The aim is to find, among 10 crystals of three elements, one with an effective hole mass of 1.5 mₑ within 0.1 mₑ. Candidates are calculated one at a time with LDA in SIESTA.

From earlier calculations, the candidates have the following values of minimum direct gap.

```
candidate	structure	minimum direct gap (eV)
HfSiO4	P321	4.911
InSbS3	R3m	0.666
ZnCd3Te4	Cm	0.773
AlAgS2	P3m1	1.903
CuAgBr2	P3m1	0.680
Al4As3P	Cm	1.758
SiGeO4	Cmmm	2.927
RbInS2	I-42d	1.782
Mg5HgO6	P-6m2	0.387
Mo2Te3Se	Imm2	0.899
```

Among crystals of three elements, a larger minimum direct gap has in earlier results mostly gone with a larger effective hole mass. The search makes use of this.

1. Starting with Al4As3P, the result is 0.3 mₑ.
2. As the value is below the target, HfSiO4 is tried next, having a larger minimum direct gap (4.911 eV). It yields 1.4 mₑ.

This lies within the tolerance of the target, and the crystal is the one looked for. The search ends after two runs.